Searching for a wanted bulk modulus across crystals that contain gallium

The task is to pick, from 11 crystals that contain gallium, a crystal whose bulk modulus is 175.8 GPa, give or take 5.0 GPa. Each candidate is calculated in turn with SevenNet-l3i5, using SevenNet.

The following table gives one value per candidate: its formation energy, as found in earlier calculations.

| candidate | structure | formation energy (eV/atom) |
|---|---|---|
| AlGa4SbP4 | Cm | -0.3719 |
| GaInSe2 | P2/m | -0.4052 |
| Sc3Al4GaO12 | R3 | -3.0145 |
| GaInO3 | P6_3/mmc | -1.7202 |
| Ga3In3Te5Se | Pm | -0.2739 |
| Al2GaAsP2 | Cm | -0.5325 |
| Ga2In2SbN3 | P1 | 0.0859 |
| AlGaInP3 | Imm2 | -0.4217 |
| Ga2InSb3 | Cmc2_1 | -0.1288 |
| Al3Ga3AsP5 | Cm | -0.5155 |
| AlGaHg2O4 | P-3m1 | -1.4603 |

Earlier results for crystals that contain gallium show that those with a higher formation energy mostly have a lower bulk modulus. We can use this to guide our choice among the candidates.

We begin the search with Al2GaAsP2. The result is 75.8 GPa. Since the value is too low, a crystal with a lower formation energy is chosen next. This is GaInO3, with -1.7202 eV/atom, and it gives 166.1 GPa. Too low. So the next pick has a lower formation energy. Sc3Al4GaO12, with -3.0145 eV/atom, gives 192.4 GPa. The search has now run its course without finding the crystal it was looking for. Based on the results and the rule we followed, the formation energy of that crystal should lie between -3.0145 eV/atom and -1.7202 eV/atom. The remaining candidates all lie outside this range. For reference, the closest result was that of GaInO3, at 166.1 GPa.